The elastic constant C44 of crystals of three elements: a screening study

The task is to find, among 8 crystals of three elements, a crystal with an elastic constant C44 of 92.2 GPa, within 3.0 GPa. Candidates are calculated one at a time with PET-OMat-S in UPET.

Values of mean nearest-neighbour distance for all candidates are available from previous calculations:

<table>
<tr><th>candidate</th><th>mean nearest-neighbour distance (Å)</th></tr>
<tr><td>InCu2Ag3 (P-6m2)</td><td>2.76</td></tr>
<tr><td>AlFe3O6 (R3)</td><td>1.95</td></tr>
<tr><td>TiTa3N2 (P3m1)</td><td>2.17</td></tr>
<tr><td>LiYTe2 (R3m)</td><td>2.87</td></tr>
<tr><td>PdPt2Sn6 (P-3m1)</td><td>2.83</td></tr>
<tr><td>Fe5Co4Pd (P4/m)</td><td>2.47</td></tr>
<tr><td>Gd2AgGe2 (P4/mbm)</td><td>2.78</td></tr>
<tr><td>HfTaSi2 (P4/mmm)</td><td>2.62</td></tr>
</table>

Among crystals of three elements, those with a larger mean nearest-neighbour distance have mostly had a lower elastic constant C44 in earlier results, and the search uses this as a guide.

For HfTaSi2, the first candidate, the elastic constant C44 comes out as 18.1 GPa. Since the value falls short of the target, a crystal with a smaller mean nearest-neighbour distance is chosen next. This is TiTa3N2, at 2.17 Å, which gives 88.5 GPa. This is below the target, so the next candidate has a smaller mean nearest-neighbour distance: AlFe3O6, with a mean nearest-neighbour distance of 1.95 Å. It gives 90.8 GPa. The search ends here, since this crystal meets the target within the tolerance.